Among 10 crystals of space group I-42d, one is sought whose volume per atom equals 26.78 Å³ to within 0.60 Å³. Candidates are calculated one by one with PBEsol in VASP 6.6.1. The candidates and their known mean atomic masses are listed here.

```
candidate,mean atomic mass (u)
Al2CS,25
GeSnAs2,85
HgCdTe2,142
Zn2SnO4,45
LiInS2,46
ZnSiSb2,84
ZnSiAs2,61
CO2,15
MgHfAs2,88
SiSnP2,52
```

Previous results for crystals of space group I-42d relate the two properties. Those with a higher mean atomic mass mostly have a larger volume per atom, and this directs the choice. The search starts with GeSnAs2, which gives 23.96 Å³. Since the value is too low, the search moves to a higher mean atomic mass. MgHfAs2, with 88 u, gives 27.07 Å³. The target was 26.78 Å³. This crystal meets it within the tolerance, so the search stops here.